This search aimed to find, among 10 crystals of space group C2, one whose effective electron mass came within 0.020 mₑ of 0.532 mₑ. Each candidate was calculated in turn with r2SCAN using GPAW 26.7.0. For each candidate, the band gap from earlier calculations is collected in the table below.

```json
[
  {"candidate": "In2Ag2Te3S", "band gap (eV)": 0.6},
  {"candidate": "MgAlInTe2S2", "band gap (eV)": 1.9},
  {"candidate": "TiGeSn2Se4S4", "band gap (eV)": 1.3},
  {"candidate": "AlGaCu2Se2S2", "band gap (eV)": 1.3},
  {"candidate": "Al2B3As5", "band gap (eV)": 1.3},
  {"candidate": "Si2CO6", "band gap (eV)": 7.2},
  {"candidate": "HfSi3Ge2N8", "band gap (eV)": 2.6},
  {"candidate": "In2Ag2TeS3", "band gap (eV)": 0.7},
  {"candidate": "AlAgTeS", "band gap (eV)": 1.6},
  {"candidate": "In7As2P5", "band gap (eV)": 0.7}
]
```

The choice was guided by earlier results for crystals of space group C2, in which a larger band gap mostly went with a larger effective electron mass.

The calculation for Al2B3As5, the first candidate, gave 0.349 mₑ. To bring the value up, the search moved to a larger band gap: MgAlInTe2S2, with 1.9 eV, gave 0.278 mₑ. The calculation for MgAlInTe2S2 did not follow the rule of thumb and led away from the target, so the band gap was not the only factor. Further candidates were then tried. Since the result was too low, the next candidate was chosen with a larger band gap. This was HfSi3Ge2N8 (2.6 eV), which gave 0.456 mₑ. The value fell short of the target, and Si2CO6, whose band gap of 7.2 eV was larger, was calculated next. It gave 0.519 mₑ. This crystal therefore matched the target of 0.532 mₑ, and the search was complete after four runs.